Tuning the density of ScTaS2 (P-3m1) by biaxial strain in the (11-20) plane

Calculations with PBE in SIESTA are used to determine the biaxial strain in the (11-20) plane at which ScTaS2 (P-3m1) has a density of 7.18 g/cm³, within 0.03 g/cm³. Because the runs were restricted to 0, +1.5, +3 and +4.5 %, intermediate settings are not considered here.

A first calculation is made at 0 % and gives 7.35 g/cm³. Given that stretching a crystal usually lowers its density, and that the present value is too high, the setting +3 % follows. Its result is 7.10 g/cm³.

A straight line through the last two runs reaches the target at about +2.0 %. The nearest available setting is +1.5 %, which gives 7.23 g/cm³. The target 7.18 g/cm³ falls between the results for +1.5 % and +3 %, which are adjacent settings. Both miss the tolerance. Closest: +1.5 %, at 7.23 g/cm³. A straight line between the two results crosses the target near +2.1 %.